### Matching a wanted change in volume per atom with one of the molybdenum-doped crystals that contain iron

Which of 11 molybdenum-doped crystals that contain iron has a change in volume per atom of -1.79 %, within 0.08 %? We calculate the change in volume per atom for one candidate at a time, with PET-OMat-S in UPET 0.3.1.

From earlier calculations we already know the distance to the site's neighbours for each candidate:

| candidate | crystal structure | defect | mean distance to neighbours (Å) |
|---|---|---|---|
| ScFeGe | P-62m | Mo-doped, cell of 27 atoms | 2.63 |
| Fe2Ni | I4/mmm | Mo-doped, −2% biaxial strain in the (001) plane, cell of 27 atoms | 2.55 |
| Al3FeCo4 | Im-3m | Mo-doped, cell of 32 atoms | 2.48 |
| ScTi3Fe8 | R3m | Mo-doped, cell of 36 atoms | 2.48 |
| Fe3Re | P6_3/mmc | Mo-doped, cell of 24 atoms | 2.55 |
| ZrFe2 | cubic Laves | Mo-doped, cell of 24 atoms | 2.53 |
| Zr2V3Fe | R-3m | Mo-doped, cell of 24 atoms | 2.99 |
| Fe2Co3Ni3 | P-4m2 | Mo-doped, cell of 32 atoms | 2.53 |
| LiFeP | P4/nmm | Mo-doped, cell of 24 atoms | 2.36 |
| Fe | bcc | Mo-doped, cell of 32 atoms | 2.49 |
| MnAlFe2 | Heusler | Mo-doped, cell of 32 atoms | 2.54 |

In earlier results for molybdenum-doped crystals that contain iron, the change in volume per atom mostly falls as the distance to the site's neighbours rises, so a larger distance to the site's neighbours points to a smaller change in volume per atom. This guides our choice.

The calculation for Mo-doped Fe3Re, the first candidate, gives 0.09 %.

Too high. We pick a crystal with a larger distance to the site's neighbours, Mo-doped ScFeGe (2.63 Å), and get 1.55 %.

Mo-doped ScFeGe does not follow the rule of thumb, since its result is further from the target. So distance to the site's neighbours is only a rough guide, and the search continues. Since the value is too high, the next candidate has a larger distance to the site's neighbours: Mo-doped Zr2V3Fe with 2.99 Å, giving -1.75 %.

This is the crystal we were looking for.